Search among crystals of three elements by maximum zone-centre phonon frequency without LO shift

Among 15 crystals of three elements, the aim is a maximum zone-centre phonon frequency without LO shift of 525 cm⁻¹ within 20 cm⁻¹. Candidates are calculated one after another with PET-MAD-S 1.6 in UPET. The table below lists the bulk modulus of each candidate, taken from earlier calculations.

| candidate | structure | bulk modulus (GPa) |
|---|---|---|
| Ti8Si7Ge | Fmmm | 131.56 |
| Si2Sn3C3 | P3m1 | 115.55 |
| TaNbSi2 | P4/mmm | 152.08 |
| ScTiIr4 | F-43m | 242.38 |
| NbVGa6 | C2/m | 115.64 |
| Ti2NbN3 | Immm | 265.21 |
| Tl2BrCl | R-3m | 19.56 |
| CuIrGe2 | Pnnm | 149.19 |
| Zr2W3N5 | P-6m2 | 256.84 |
| Sr2ClF3 | R3m | 46.30 |
| Cs3K2Cl5 | P4/mmm | 19.22 |
| SrTiO3 | cubic perovskite | 175.60 |
| La2Br3Cl3 | P-6 | 33.32 |
| TaMoC2 | P4/mmm | 282.94 |
| Mg2CdBi2 | P-3m1 | 42.15 |

Earlier results for crystals of three elements show that those with a higher bulk modulus mostly also have a higher maximum zone-centre phonon frequency without LO shift. This guides the choice of candidates.

The first candidate is La2Br3Cl3, with a maximum zone-centre phonon frequency without LO shift of 235 cm⁻¹.

The next candidate, SrTiO3, has a higher bulk modulus (175.60 GPa), as the last result was too low. It gives 522 cm⁻¹.

The target of 525 cm⁻¹ is met within the tolerance by this crystal, and no further candidates are needed.